**Determination of the biaxial strain in the (10-10) plane at which GaIn3N4 (P3m1) attains a specified mean nearest-neighbour distance**

At what biaxial strain in the (10-10) plane does the mean nearest-neighbour distance of GaIn3N4 (P3m1) reach 2.1173 Å, within 0.0010 Å? Calculations with PBE in VASP 6.6.1 are used to answer this. Calculations are available at the following settings only: 0, +1.2, +2.4 and +3.6 %.

The initial run is made at 0 % and gives 2.0978 Å. The last value was too low, and stretching a crystal usually moves its atoms apart. Accordingly, +1.2 % is tried next and yields 2.1045 Å.

A straight line through the last two runs reaches the target at about +3.5 %. The nearest available setting, +3.6 %, gives 2.1177 Å. That result lies within the tolerance, and the search is complete.